The task is to find the biaxial strain in the (001) plane that brings the mean nearest-neighbour distance of GaAlSb2 (P-4m2) to 2.695 Å, within 0.002 Å. Each run is a calculation with RPBE in SIESTA. The choice of setting is limited. A run can be made at -3, -2, -1 and 0 % only.

At −1 %, the starting point, the value is 2.716 Å. The current value is too high. We recall that stretching a crystal usually moves its atoms apart. This points to −2 % as the next setting, and the calculation gives 2.706 Å. The last two runs define a straight line. It meets the target at roughly −3.1 %. The closest setting available is −3 %, with a result of 2.695 Å. This lies within the tolerance of the target, so the search ends.